**Thickness of a film with (11-20) faces as a route to a target minimum direct gap in LiGaS2 (P3m1)**

This search looks for the thickness of a film with (11-20) faces at which the minimum direct gap of LiGaS2 (P3m1) equals 1.455 eV, to within 0.100 eV. All runs are done with LDA in SIESTA. Relaxation of the structures was done earlier, using PBEsol. The available settings are 3.8, 7.6, 11.4 and 15.2 Å, and no others can be run.

Starting at 7.6 Å, the calculation gives 1.943 eV.

That is too high. One run does not show which way to go, so a second run is made at 3.8 Å. It gives 3.215 eV.

The last step took the value further from the target. The next run is at 11.4 Å, on the other side, and gives 1.522 eV.

This result is close enough to the target, so no further run is needed.